The aim of this part of the work was to locate the share of P replaced by As for which the band gap of ZnSiP2 (I-42d) equals 1.775 eV within a tolerance of 0.008 eV. The calculations were carried out with HSE06 in the unnamed plane-wave code. Structural relaxation had been carried out separately with r2SCAN before the properties were computed. Since runs are possible only at 0, 25, 50, 75 and 100 %, the answer is restricted to these values.

Starting at 25 %, we obtain 1.901 eV. With the value above the target and only one run available, we probed the dependence with a calculation at 0 %, which gives 1.988 eV. Drawing a straight line through the last two points suggests that the target is reached at roughly 61 %. At the nearest available setting, 50 %, the calculation yields 1.814 eV. The last step moved the value in the right direction but not far enough, so we continued to 75 %, which gives 1.794 eV. A straight line through the last two results reaches the target at about 99 %. The nearest available setting is 100 %, which gives 1.775 eV. This value lies within the tolerance, so the search was complete after five runs.